Among 15 single layers that contain sulfur, one with an electron affinity of 5.60 eV ± 0.07 eV is to be found. WC calculations in GPAW are made for one candidate at a time. All structures had been relaxed beforehand, with PBE.

The band gap of each candidate, known from earlier calculations, is listed in the table below.

```
candidate	band gap (eV)
HfSnS4	0.27
MoS2	1.64
CrSiS3	0.91
SnSeS	0.84
Zr2TiSe2S4	0.32
MnPtSe2S2	0.39
CrSiTeS2	0.90
ZrHf2SeS5	0.86
MnPtS4	0.62
PtS2	1.71
Hf2TiSeS5	0.36
ZrSnS4	0.24
PtSn3S8	1.53
Hf2TiSe2S4	0.32
ZrSn3S8	0.78
```

Among single layers that contain sulfur, a larger band gap has mostly been found together with a smaller electron affinity in earlier results. The choice of the next candidate was guided by this. First, MnPtSe2S2 is tried, giving 5.24 eV. With the result below the target, HfSnS4 is calculated next, as its band gap of 0.27 eV is smaller. This yields 6.33 eV. The linear estimate from the last two results is a band gap of about 0.35 eV. The remaining candidate nearest to that is Hf2TiSeS5, at 0.36 eV, and it gave 5.61 eV. The target of 5.60 eV is met within the tolerance, so this crystal is the one that was looked for.